Task: find the shear strain between [001] and [110] at which the minimum direct gap of Mg2ZnO3 (I4/mmm) reaches 3.26 eV, within 0.01 eV. Calculations with PBEsol in VASP 6.6.1 answer this. Only the following settings are available for runs: 0, +1.5, +3 and +4.5 %.

Starting at 0 % gives 3.32 eV. The first run already used a setting at the end of the range, and its value came out too high. That leaves only the settings on one side of it, so the next run uses +1.5 %. It gives 3.28 eV. The step moved toward the target but fell short, so +4.5 % is next: 3.15 eV. The target lies between the results at +1.5 % and +4.5 %. The next run, at +3 %, gives 3.22 eV. Look at +1.5 % and +3 %. No other setting lies between them. The target of 3.26 eV falls between their results. But both results miss the tolerance. So the search ends with +1.5 % as the closest, at 3.28 eV. Drawing a straight line between the two results gives about +2.0 %.

The table below lists all runs described above, in the order in which they were made.

\begin{tabular}{lr}
\hline
strain (\%) & minimum direct gap (eV) \\
\hline
0 & 3.32 \\
1.5 & 3.28 \\
4.5 & 3.15 \\
3 & 3.22 \\
\hline
\end{tabular}